### A worked search through crystals of space group Cmc2_1 for a given minimum direct gap

The question is which of 10 crystals of space group Cmc2_1 has a minimum direct gap of 2.42 eV, within 0.07 eV. It is answered by calculating the minimum direct gap of the candidates one by one, with PBE in GPAW 26.7.0. Before these calculations, the crystal structures had been relaxed with rev-vdW-DF2. The following table lists the mean atomic mass of each candidate, which is already known.

```
candidate	mean atomic mass (u)
Sn2SbS2Cl3	66
Sn2SbS2I3	100
HfGeTe4	127
Sn2SbS2Br3	83
SnO	67
ZrGeTe4	112
GeSnO2	56
ZnGeO2	43
MgGeO2	32
GePbO2	78
```

In earlier results for crystals of space group Cmc2_1, crystals with a higher mean atomic mass mostly showed a smaller minimum direct gap. Candidates are therefore picked with this trend in mind.

The search is started with GeSnO2. Its minimum direct gap comes out as 2.10 eV. A lower mean atomic mass should bring the value up, so ZnGeO2 is chosen, with 43 u. Its result is 2.05 eV. With ZnGeO2, the search has moved away from the target, contrary to the rule of thumb. Mean atomic mass is thus only a rough guide, and further candidates are tried. A lower mean atomic mass should bring the value up, so MgGeO2 is chosen, with 32 u. Its result is 2.38 eV. Since the result is close enough to the target, 2.42 eV, this crystal is taken as the answer.